Among 10 crystals that contain yttrium, the search looks for one whose band gap comes to 0.388 eV, give or take 0.030 eV, calculating candidates one by one with PBEsol in FLEUR MaX-R8.1. Each candidate comes with a known mean atomic mass, collected in the table below.

| candidate | mean atomic mass (u) |
|---|---|
| YPd2Si2 (I4/mmm) | 72 |
| Y3ZnTl2 (P-3m1) | 123 |
| YSc5InN7 (Cm) | 38 |
| YTl (CsCl type) | 147 |
| Y2HfTiO7 (Imma) | 47 |
| Y2ScInN4 (R3m) | 49 |
| YBi (rock salt) | 149 |
| YGaN2 (P-4m2) | 47 |
| YGa2InN4 (P2/m) | 50 |
| YReSi (P4/nmm) | 101 |

Past results for crystals that contain yttrium suggest that a higher mean atomic mass mostly comes with a smaller band gap. The search leans on that tendency when picking candidates.

1. The calculation begins with Y3ZnTl2 and returns 0.000 eV.
2. Being too low, the result points towards a lower mean atomic mass, so YPd2Si2 is tried next. Its mean atomic mass is 72 u, and it yields 0.000 eV.
3. The value lies below the target. A lower mean atomic mass is needed, and YGa2InN4, with 50 u, gives 0.216 eV.
4. The result falls short, which calls for a crystal with a lower mean atomic mass. The choice falls on YSc5InN7, at 38 u, and the calculation gives 0.367 eV.

This is within the tolerance of the target value, so this crystal is the answer.